The question is which strain along [111] under uniaxial stress brings the minimum direct gap of MgO (rock salt) to 4.53 eV, within 0.02 eV. Each run uses PBEsol in Quantum ESPRESSO. Only the settings 0, +1, +2 and +3 % are available for runs.

Starting at 0 % gives 4.63 eV. The first run used the extreme setting and gave a value that is too high, so only settings on one side remain. The next is +2 %, which gives 4.43 eV. The last two runs, joined by a straight line, point to about +1.0 %. +1 % is the closest available and gives 4.54 eV. This is within tolerance. Result: 4.54 eV at +1 %, after three runs.